This section looks for a crystal among 11 films that contain gallium whose ionisation energy is 5.602 eV, within 0.050 eV. Candidates are calculated one after another with PBE+D3 in SIESTA. The geometries come from an earlier relaxation with PBE. The table below lists the band gap of each candidate, taken from earlier calculations.

| candidate | crystal structure | film | band gap (eV) |
|---|---|---|---|
| InGaZnO4(11-20) | R3m | 8.4 Å | 1.37 |
| Ga5As3P2(11-20) | R3m | 6.0 Å | 0.43 |
| GaN(10-10) | wurtzite | 11.2 Å | 1.52 |
| AlGa4P5(100) | I-4 | 17.4 Å | 1.19 |
| GaInAsP(11-20) | P3m1 | 8.3 Å | 1.52 |
| GaIn2P3(100) | I-4m2 | 6.1 Å | 0.54 |
| AlGaInAs3(010) | Cm | 4.2 Å | 1.86 |
| GaP(110) | zinc blende | 5.8 Å | 0.50 |
| AlGa3Sb2As2(11-20) | P3m1 | 8.4 Å | 1.13 |
| AlGaO3(11-20) | R3c | 9.9 Å | 2.10 |
| GaAlN2(010) | Cm | 7.9 Å | 2.15 |

Earlier results for films that contain gallium show that those with a larger band gap mostly have a higher ionisation energy. This guides the choice of candidates. A first calculation for AlGa4P5(100) yields an ionisation energy of 4.505 eV. That is too low, so a crystal with a larger band gap comes next: GaAlN2(010), with 2.15 eV. It gives 5.621 eV. That makes it the crystal sought, and the search stops after two runs.